The aim is a volume per atom of 9.683 Å³ for Ti2AlCuO6 (R3), within 0.010 Å³. The biaxial strain in the (0001) plane required is searched for with r2SCAN in the unnamed plane-wave code. Calculations are available for -2.25, -1.5, -0.75 and 0 % only.

Starting at −2.25 %, a value of 9.515 Å³ is obtained.

The result is too low, and stretching a crystal usually gives it more volume. The next setting is therefore −0.75 %, for which 9.689 Å³ is obtained. The target is thus met within the tolerance after two runs.